# Which of the crystals of space group P1 has the wanted longitudinal speed of sound

Which of 9 crystals of space group P1 has a longitudinal speed of sound of 4.32 km/s, within 0.10 km/s? The longitudinal speed of sound is calculated with MACE-MPA-0 in MACE, one candidate at a time.

The table below lists the volume per atom of each candidate, taken from earlier calculations.

```
candidate       volume per atom (Å³)
NiPd5Sn8                       20.76
TiGe3As4O2                     23.46
Al2Ga4AsP5                     21.35
Ta3NbV2N3                      12.69
LuTaO4                         12.79
AlInSO2                        16.64
Na2Ga2Si3GeO12                 11.18
Li2Ga2SiGe3O12                 11.32
Si2SnS3O3                      19.20
```

For crystals of space group P1, earlier results indicate that the longitudinal speed of sound is mostly lower where the volume per atom is larger, which informs the choice of candidate. The first candidate is TiGe3As4O2, with a longitudinal speed of sound of 3.17 km/s. Too low. Next comes NiPd5Sn8, whose volume per atom is smaller at 20.76 Å³, and it gives 3.79 km/s. Using a straight line through the last two results, the target volume per atom is about 18.45 Å³. Among the remaining candidates Si2SnS3O3 is closest, at 19.20 Å³, and yields 4.35 km/s. With the target of 4.32 km/s met within the tolerance, this crystal is the one that was looked for.